Using GPAW at the LDA level, we searched for the biaxial strain in the (001) plane giving Zr2BrN2Cl (Pmm2) a band gap of 1.825 eV, within 0.010 eV. The crystal structures had been relaxed beforehand with PBE+D3(BJ). We can carry out calculations at -0.8, 0, +0.8 and +1.6 %, and at no other settings.

At 0 % the result is 1.752 eV. That is too low, and one run does not show which way to go, so we tried +1.6 % next, which gives 1.608 eV. From the last two runs, a linear estimate gives roughly -0.81 %. The run at -0.8 %, the closest available, yields 1.828 eV. This is close enough to 1.825 eV, and the search ends after three runs.